The pressure is sought at which the band gap of BaZrO3 (cubic perovskite) reaches 5.797 eV, within 0.010 eV. This is answered by calculations with PBE0@PBE in GPAW. Before these calculations, the structures had been relaxed with PBE. No settings other than 0, 3, 6 and 12 GPa can be used for the runs.

First, 12 GPa is tried. It gives 5.830 eV.

Too high a value was returned by the first run. That run had been made at an extreme setting. For this reason the remaining candidates all lie on one side, and 6 GPa is taken next. The result is 5.768 eV. The target of 5.797 eV is bracketed by 6 GPa and 12 GPa. These settings are neighbours, so nothing lies between them. Neither result is within the tolerance. 6 GPa gives the closest value, 5.768 eV. The estimate from a straight line between the two is about 8.8 GPa.